The question is at which biaxial strain in the (0001) plane the volume per atom of Zn3Hg3Te5Se (P3m1) reaches 30.674 Å³, within 0.030 Å³. Calculations with PET-OMAD-S in UPET answer it. Runs are available only at 0, +0.5, +1 and +1.5 %.

At 0 %, the first run gives 30.245 Å³. The last result was too low. The next setting was chosen on the side indicated by a known effect. That effect is that stretching a crystal usually gives it more volume. With +1 %, the value is 30.684 Å³. No further runs are needed. The tolerance is met. Interpolation between the runs puts an exact 30.674 Å³ at about +0.977 %.